Goal: find the pressure at which the density of ZnAg6Sn (Pmm2) reaches 10.58 g/cm³, within 0.04 g/cm³. We run PBEsol calculations in VASP. The setup allows runs at 0, 2.5, 5 and 10 GPa and at no other settings.

Starting point 10 GPa. Result: 10.91 g/cm³. The value so far is too high. Since pressure raises the density, the next run moves to 5 GPa, which gives 10.55 g/cm³. This meets the target of 10.58 g/cm³, so no further runs are needed.